Consider 14 films with (110) faces. Using PW91 in GPAW 26.7.0, we calculate the ionisation energy candidate by candidate until one reaches 5.58 eV within 0.10 eV. The calculations were done on structures relaxed beforehand with a separate method, PBE. From earlier calculations we have the band gap for each candidate. These values are shown below.

```
candidate    crystal structure                     film  band gap (eV)
ScPO4(110)            I4_1/amd                    4.7 Å            4.0
Zn3SO2(110)             Cmc2_1                    5.2 Å            2.0
InBi(110)                    –  10 Å, Bi at the surface            0.2
GaN(110)           zinc blende                    4.8 Å            1.2
PbTe(110)            rock salt                   18.6 Å            0.8
LiBO2(110)               I-42d                    8.9 Å            5.4
Li2O(110)         antifluorite                    4.9 Å            3.0
ZnO(110)           zinc blende                   11.5 Å            1.1
AlAs(110)          zinc blende                    8.1 Å            1.2
ZnSiP2(110)              I-42d                   13.4 Å            0.9
SiO2(110)               rutile                   12.0 Å            4.0
SiGeO4(110)             C222_1                    5.1 Å            4.2
AgGaS2(110)              I-42d                   10.2 Å            1.6
SiGe(110)          zinc blende          9.9 Å, H-capped            1.2
```

For films with (110) faces, earlier results indicate that band gap and ionisation energy mostly rise together: those with a larger band gap tend to have a higher ionisation energy. We let this steer the search.

First we calculate ScPO4(110) and obtain an ionisation energy of 7.89 eV. We are above the target and therefore move to a smaller band gap. For GaN(110), at 1.2 eV, we find 5.62 eV. This crystal is therefore the one we were looking for.